**Finding the biaxial strain in the (001) plane that gives Al2CuRh (P4/mmm) a wanted density**

At which biaxial strain in the (001) plane does the density of Al2CuRh (P4/mmm) reach 6.666 g/cm³, within 0.009 g/cm³? This is answered with PBE calculations in CP2K. Only the following settings can be run: -2, -1, 0, +1 and +2 %.

The first run, at 0 %, gives 6.761 g/cm³. Current value: too high. Because stretching a crystal usually lowers its density, the search moves toward +1 %. Result: 6.717 g/cm³. From the last two results, a straight line meets the target at roughly +2.2 %. The run at +2 %, the closest available, gives 6.672 g/cm³. That is close enough to the target 6.666 g/cm³, and the search ends after three runs.